Among 11 crystals of space group P3m1 that contain sulfur, the aim is to find one whose elastic constant C33 equals 104.81 GPa to within 2.00 GPa. Candidates are calculated one after another with PBEsol in the unnamed plane-wave code. Earlier calculations give the volume per atom of each candidate, listed in the following table.

```
candidate,volume per atom (Å³)
Zn4Te2SeS,24.269
Hg4SeS3,26.201
Mg4TeSe2S,26.825
Mg3Zn3Se2S4,21.951
Mg6Se5S,25.524
Pb3TeSeS,29.019
Zn2Cd2TeS3,23.911
MgHg3S4,24.662
Zn3TeS2,21.965
Zn6Te3Se2S,24.558
Cd6Se5S,27.540
```

For crystals of space group P3m1 that contain sulfur, earlier results indicate that the volume per atom and the elastic constant C33 mostly move in opposite directions: a larger volume per atom tends to accompany a smaller value of elastic constant C33. The choice of candidates follows this. For Mg6Se5S, the first candidate, the calculation gives 69.37 GPa. This result is too low, so the next candidate has a smaller volume per atom: Mg3Zn3Se2S4, with 21.951 Å³. It gives 104.83 GPa. This crystal fulfils the condition, which concludes the search.